The question is at which biaxial strain in the (110) plane the density of Zr2HfTiO8 (I-42m) reaches 6.628 g/cm³, within 0.007 g/cm³. Calculations with PBE in SIESTA 5.4.2 answer it. Calculations can be performed at -1.5, -0.75, 0, +0.75 and +1.5 % and at no other setting.

The first setting is 0 %. It yields 6.588 g/cm³.

The last result was too low. It follows from physics that stretching a crystal usually lowers its density. The search accordingly proceeds to -0.75 %. The run gives 6.624 g/cm³. The target of 6.628 g/cm³ is met within the tolerance. The search stops here.